To locate the share of S replaced by Se that brings the longitudinal speed of sound of HgS (zinc blende) to 3.036 km/s (tolerance 0.020 km/s), we carried out a series of PBEsol calculations with VASP 6.6.1. Calculations are available only at the following settings: 0, 25, 50, 75 and 100 %.

An initial calculation at 0 % yields 3.283 km/s. Since the initial calculation was performed at the extreme setting and already exceeded the target, the search could continue in one direction only. The setting 50 % was examined next and yielded 3.094 km/s. The straight line through the last two points meets the target at roughly 65 %. We therefore ran 75 %, the nearest available setting, and obtained 3.029 km/s. This agrees with the target of 3.036 km/s within the tolerance, and the search ends after three runs.